**Hf3MoN2 (Amm2): the strain along [001] under uniaxial stress needed for a target volume per atom**

This search finds the strain along [001] under uniaxial stress that gives Hf3MoN2 (Amm2) a volume per atom of 14.528 Å³, within 0.010 Å³. Each run is a PBEsol calculation in SIESTA. No setting other than 0, +1.2, +2.4 and +3.6 % can be run.

A first calculation at 0 % returns 14.263 Å³. So far the result is too low. Because stretching a crystal usually gives it more volume, the search moves to +1.2 %. The result there is 14.352 Å³.

By a linear estimate the target lies at about +3.6 %. The run at +3.6 %, the nearest setting, gives 14.524 Å³. This is within the tolerance, so the search ends.